At which biaxial strain in the (100) plane does the band gap of Na4TeO5 (P-1) reach 4.51 eV, to within 0.01 eV? We answer this with PBE0@PBE calculations in GPAW. The crystal structures were relaxed beforehand with PBE. Only the settings -3.6, -2.4, -1.2 and 0 % are available for runs.

Our first run is at 0 %. It yields 4.35 eV. Since the first run already used a setting at the edge of the range and gave too low a value, only one direction is left. The run with -1.2 % gives 4.42 eV.

From the last two runs, a linear estimate places the target at about -2.7 %. At -2.4 %, the nearest available setting, we obtain 4.48 eV. The last step went the right way but not far enough, so we go further, to -3.6 %. It gives 4.55 eV. No setting meets the target of 4.51 eV. The neighbouring settings -3.6 % and -2.4 % give results on either side of it, but neither falls within the tolerance. The closer one is -2.4 %, with 4.48 eV. A straight line between the two results reaches the target at about -2.9 %.